Calculations with EAM, performed in LAMMPS, were used to establish at which biaxial strain in the (110) plane the volume per atom of NiCu9Pt2 (P4/mmm) came to 11.449 Å³ within a tolerance of 0.020 Å³. No settings other than -3, -2, -1 and 0 % could be used for the runs.

The search began at -1 %, where the result was 11.558 Å³. The current value was too high, and because stretching a crystal usually gives it more volume, the search turned to the side this implied. At -2 % the result was 11.444 Å³. This value satisfied the tolerance set for the target, and the search finished after two runs in total.